Tuning the density of states near the Fermi level of TaAsP (C2/m) by thickness of a film with (010) faces

The question is at what thickness of a film with (010) faces the density of states near the Fermi level of TaAsP (C2/m) reaches 0.28 states/eV per atom, to within 0.02 states/eV per atom. It is answered by calculations with PBEsol in SIESTA. The geometries used here come from an earlier relaxation with r2SCAN. For reference, the available settings are 5, 6.7, 8.3 and 10 Å, and no others.

At 8.3 Å the calculation returns 0.37 states/eV per atom.

As the value is too high and a single run gives no direction, the next run is at 5 Å. It comes out at 0.66 states/eV per atom.

That step made things worse, and the next run goes the other way, to 10 Å. Result: 0.27 states/eV per atom.

That is near enough to 0.28 states/eV per atom. Search finished after three runs.